At which biaxial strain in the (100) plane does the minimum direct gap of GaCuS2 (I-42d) come to 0.638 eV, within 0.009 eV? We answer this with LDA calculations in GPAW. The crystal structures were relaxed beforehand with r2SCAN. Calculations can be run at -1.2, 0, +1.2 and +2.4 % and at no other settings.

The first result, at 0 %, is 0.703 eV. Too high. One point gives no direction, so the second run is at +1.2 %, giving 0.655 eV. Right direction, too short a step. We continue to +2.4 % and get 0.608 eV. Neither +1.2 % nor +2.4 %, adjacent among the available settings, comes within tolerance of the target, although 0.638 eV lies between their results. The nearer one is +1.2 % (0.655 eV). Interpolating linearly, the target would be reached at about +1.6 %.